For 12 crystals of three elements, the effective electron mass is computed candidate by candidate with PBE in VASP 6.6.1 until one reaches 0.370 mₑ within 0.030 mₑ.

From earlier calculations, the candidates have the following band gaps:

| candidate | structure | band gap (eV) |
|---|---|---|
| B3As3N8 | Pm | 0.9 |
| Tl3SbO3 | R3m | 1.3 |
| MgZn5O6 | P-3m1 | 1.1 |
| ScAlO3 | cubic perovskite | 1.4 |
| ZrGe3O8 | C222 | 2.3 |
| MgZnSe2 | R3m | 1.5 |
| Al2InSb3 | P3m1 | 0.4 |
| Cd4CCl4 | I4/mmm | 0.4 |
| TiSiC2 | P-4m2 | 0.4 |
| ZrHfO4 | R-3m | 3.4 |
| ZrHf3O8 | I-42m | 4.4 |
| NbAsO5 | Pnma | 2.5 |

Earlier results for crystals of three elements show that a larger band gap mostly accompanies a larger effective electron mass. This trend guides the choice of candidates. Initial candidate: ScAlO3, with 0.628 mₑ. This is above the target, so the next candidate has a smaller band gap: Al2InSb3, with a band gap of 0.4 eV. It gives 0.037 mₑ. A linear estimate in band gap gives about 1.0 eV. The best match left is B3As3N8 (0.9 eV), with 0.388 mₑ. As this result lies within tolerance of the target value, this crystal is the one sought.